# Biaxial strain in the (0001) plane needed for a chosen density in Ga4InSb3As2 (R3m)

The density of Ga4InSb3As2 (R3m) should come to 5.358 g/cm³, within 0.010 g/cm³. I search over the biaxial strain in the (0001) plane, with PBEsol in VASP 6.6.1. Only 0, +1, +2 and +3 % can be computed, so I stay with those.

I begin with 0 % and get 5.524 g/cm³. Current result: too high. Because stretching a crystal usually lowers its density, the next setting is +2 %. It gives 5.363 g/cm³. This result is within the tolerance, so no further runs are needed.